Selecting one of the crystals that contain niobium by its density of states near the Fermi level

This section looks for a density of states near the Fermi level of 0.52 states/eV per atom among 12 crystals that contain niobium, with a tolerance of 0.03 states/eV per atom. Calculations use PBEsol in CP2K 2026.2 and are done one by one.

Earlier calculations give the mean nearest-neighbour distance for each candidate. These values are listed below.

\begin{tabular}{lrr}
\hline
candidate & structure & mean nearest-neighbour distance (Å) \\
\hline
NbNi3 & I4/mmm & 2.5436 \\
TaNbC2 & R-3m & 2.2128 \\
NbMoN2 & Pmm2 & 2.1975 \\
TiNbC2 & P4/mmm & 2.1862 \\
Ba2HfNbO6 & P4/mmm & 2.2275 \\
NbCu2BrN2 & P-6m2 & 2.1298 \\
Nb2CN & P-3m1 & 2.2093 \\
Nb3Ga2W3 & R32 & 2.5880 \\
Ta2Nb3N5 & R-3m & 2.1747 \\
NbRu & CsCl type & 2.7213 \\
Sr2NbAsO6 & P4/mmm & 2.1510 \\
Ta3NbIr4 & I4/mmm & 2.7782 \\
\hline
\end{tabular}

Earlier results for crystals that contain niobium show that those with a larger mean nearest-neighbour distance mostly have a higher density of states near the Fermi level. This guides the choice.

The search begins with Nb3Ga2W3. The calculated density of states near the Fermi level is 1.02 states/eV per atom.

The value is above the target, so we pick a smaller mean nearest-neighbour distance. Ba2HfNbO6 has 2.2275 Å and gives 0.23 states/eV per atom.

This is too low. A crystal with a larger mean nearest-neighbour distance is next: NbNi3, with 2.5436 Å. It gives 0.42 states/eV per atom.

Result: none found. The search rule and the data collected place the mean nearest-neighbour distance of the wanted crystal between 2.5436 Å and 2.5880 Å. Every candidate not yet tried lies outside this range. The closest value was NbNi3's, at 0.42 states/eV per atom.